The question is at which pressure the volume per atom of MoP (WC type) reaches 13.83 Å³, within 0.03 Å³. Calculations with rSCAN in GPAW answer it. The permitted settings are 0, 2.5, 5 and 10 GPa. Runs at other settings are not possible.

The first run, at 0 GPa, gives 14.40 Å³. The result up to now is too high. The relevant fact is that pressure lowers the volume per atom. This points toward 2.5 GPa. At 2.5 GPa the value is 14.25 Å³.

A straight line through the last two runs reaches the target at about 9.5 GPa. The nearest available setting is 10 GPa. It gives 13.83 Å³. The result matches the target of 13.83 Å³ within the tolerance. The search stops after three runs.

The following table records each run described above, from first to last.

\begin{tabular}{lr}
\hline
pressure (GPa) & volume per atom (Å³) \\
\hline
0 & 14.40 \\
2.5 & 14.25 \\
10 & 13.83 \\
\hline
\end{tabular}